Among 12 crystals of four elements, we seek one with a longitudinal speed of sound of 6.083 km/s within 0.100 km/s. The calculations use r2SCAN+D3(BJ) as implemented in GPAW 26.7.0, one candidate at a time. For each candidate, the mean nearest-neighbour distance is known from previous calculations. These values are shown below.

```
candidate   structure  mean nearest-neighbour distance (Å)
AlGaSbP          Pmm2                                 2.46
Na2Ag2TeSe       P4mm                                 2.89
AlGaInP3         P3m1                                 2.39
Al3BAs2P2        P3m1                                 2.25
ZnHg2Te2S        P3m1                                 2.63
ZnCd2Te2S        P3m1                                 2.62
AlGaSbAs         Pmm2                                 2.52
Mg3HgSe2S2       P3m1                                 2.50
AlGaInAs3        P3m1                                 2.49
Li6IBrCl4        Cmmm                                 2.51
GaIn3Sb2P2       Amm2                                 2.56
AlGaInSb3        P3m1                                 2.69
```

Previous results on crystals of four elements indicate that the longitudinal speed of sound is mostly lower where the mean nearest-neighbour distance is larger. The search relies on this trend. The search begins with AlGaInSb3. Its longitudinal speed of sound is 4.147 km/s. Since the value is below the target, we try AlGaSbP, with a smaller mean nearest-neighbour distance of 2.46 Å. This gives 5.465 km/s. The last two results define a straight line. It meets the target at a mean nearest-neighbour distance of roughly 2.35 Å. We take AlGaInP3 (2.39 Å), the nearest candidate left, and obtain 6.148 km/s. This crystal is therefore the one sought, and the search ends.